Finding the right biaxial strain in the (10-10) plane for a chosen minimum direct gap in Si3Ge3N8 (R3)

We look for the biaxial strain in the (10-10) plane that gives Si3Ge3N8 (R3) a minimum direct gap of 3.19 eV, within 0.01 eV. Each run is a PBEsol calculation in Quantum ESPRESSO 7.5. Runs were possible at a fixed set of settings only. These were -2.4, -1.6, -0.8 and 0 %.

A first calculation at 0 % gives 3.11 eV. A value that is too low at an end of the range leaves just one direction to go. So the search moves to -0.8 %. This run gives 3.19 eV. This is close enough to the target of 3.19 eV. The search stops after two runs.